# Adjusting strain along [001] under uniaxial stress to set the transverse speed of sound of MgS (rock salt)

The question was at which strain along [001] under uniaxial stress the transverse speed of sound of MgS (rock salt) reached 4.43 km/s, within 0.01 km/s. It was answered with PBEsol calculations in Quantum ESPRESSO 7.5. Runs were available for 0, +1, +2 and +3 %, and only for these.

The first run, at 0 %, gave 4.52 km/s. Next came +2 %, which gave 4.47 km/s. It was chosen because the first run, made at an extreme setting, had given a value that was too high, leaving settings on one side only. From the last two runs, a linear estimate placed the target near +3.6 %. Since +3 % was the closest available setting, it was used, giving 4.43 km/s. Since this met the target within the tolerance, the search was complete after three runs.